**Search over the strain along [0001] under uniaxial stress for a target transverse strain in SiC (P3m1)**

Objective: the strain along [0001] under uniaxial stress at which SiC (P3m1) has a transverse strain of -0.36 %, to within 0.04 %. Method: SevenNet-0 as implemented in SevenNet. Calculations are available only at the following settings: -2, -1, +1 and +2 %.

An initial run at +1 % gives -0.17 %.

The result so far is too high. Given that a crystal that is stretched in one direction usually shrinks across it, +2 % is chosen next and yields -0.34 %. This lies within the tolerance, and the search ends.